Let's find, for YN (rock salt), the share of N replaced by P at which the mean nearest-neighbour distance is 2.822 Å, allowing 0.020 Å either way. The calculations are done with PBE in Quantum ESPRESSO. Our options for the calculation are 0, 25, 50, 75 and 100 %. Any answer has to be one of these.

First we try 0 %, which gives 2.453 Å. Look at where we started: an end of the range, and the value was already too low. Only one direction is left, so we go to 50 %, which gives 2.662 Å. A straight line through the last two runs hits the target at about 88 %. The nearest available setting is 100 %, and there we get 2.834 Å. That is within the tolerance, so we stop.